Screening films that contain tungsten for a target surface energy

The question is which of 11 films that contain tungsten reaches a surface energy of 2.81 J/m², with a tolerance of 0.07 J/m². Candidates are calculated individually with PET-OMat-S in UPET.

The table lists the mean nearest-neighbour distance of each candidate, taken from earlier calculations.

| candidate | crystal structure | film | mean nearest-neighbour distance (Å) |
|---|---|---|---|
| WMoN(110) | P2/m | 4.9 Å | 2.00 |
| W2MoSi6(001) | C222 | 19.9 Å | 2.53 |
| ZnWO4(001) | P2/c | 7.5 Å | 1.90 |
| VW2CN2(010) | Amm2 | 4.3 Å | 2.06 |
| VWN2(100) | Imm2 | 4.2 Å | 2.03 |
| TaW(100) | Cmmm | 9.6 Å | 2.72 |
| W2Si3Ge(010) | Amm2 | 6.9 Å | 2.57 |
| TiWPC(11-20) | R3m | 4.7 Å | 2.20 |
| BaWO4(110) | I4_1/amd | 8.5 Å | 1.96 |
| Zr2WSi2(100) | P4/mbm | 10.0 Å | 2.57 |
| Ta4W(100) | I4/m | 10.9 Å | 2.74 |

Among films that contain tungsten, a larger mean nearest-neighbour distance has mostly gone with a higher surface energy in earlier results. The choice of candidates follows this trend.

For the first candidate, ZnWO4(001), the surface energy comes out as 1.11 J/m². Below target. Next is W2Si3Ge(010), chosen for its larger mean nearest-neighbour distance (2.57 Å), with the result 1.89 J/m². Since the value is below the target, a crystal with a larger mean nearest-neighbour distance is chosen next. This is Ta4W(100) (2.74 Å), which gives 2.79 J/m². This crystal is the one that was looked for, and the search ends here.